The pressure at which AlCuF4 (Cmmm) reaches the lattice parameter b I was after

My question here is simple: what pressure brings the lattice parameter b of AlCuF4 (Cmmm) to 7.3157 Å, give or take 0.0090 Å? To find out, I ran PBE+D3(BJ) calculations in SIESTA. I could only run the calculations at 0, 0.5, 1 and 2 GPa, so the answer has to come from those settings.

At 2 GPa, the result is 7.1349 Å. So far the value was too low. It is well established that pressure usually shortens the lattice parameters, so the next setting to try was 1 GPa, and it gave 7.2156 Å. The linear estimate from the last two runs is about −0.24 GPa. The nearest setting I can use is 0 GPa, which gives 7.3096 Å. That result lies within the tolerance, so three runs were all it took.

Laid out in one place, and in the order in which they were made, the runs look like this.

| pressure (GPa) | b (Å) |
|---|---|
| 2 | 7.1349 |
| 1 | 7.2156 |
| 0 | 7.3096 |